**Finding a crystal with a chosen formation energy among crystals that contain titanium**

The question is which of 9 crystals that contain titanium has a formation energy of -2.70 eV/atom, within 0.09 eV/atom. The formation energy is calculated with PBEsol in SIESTA, one candidate at a time.

From earlier calculations we already know the mean nearest-neighbour distance of each candidate:

```
candidate   structure  mean nearest-neighbour distance (Å)
Ti3Ru4         I4/mmm                                 2.57
ZrTi2VSi4        Pmm2                                 2.56
TiW3             R-3m                                 2.72
TiCu        NiAs type                                 2.44
Ti4MnFeO8       F-43m                                 1.98
Ti2Nb3Si3    P6_3/mcm                                 2.59
HfTiN2         P4/mmm                                 2.19
TiNi3Si3Ge         Pm                                 2.36
TiAlWSn3           Cc                                 2.77
```

Looking at earlier results for crystals that contain titanium, the ones with a larger mean nearest-neighbour distance mostly show a higher formation energy, so the mean nearest-neighbour distance serves as a guide in the choice.

The first candidate is HfTiN2, and its formation energy comes out at -2.16 eV/atom.

Too high. A smaller mean nearest-neighbour distance should help, so Ti4MnFeO8 is next, with a mean nearest-neighbour distance of 1.98 Å, and it gives -2.66 eV/atom.

So this crystal is the one, found after two runs.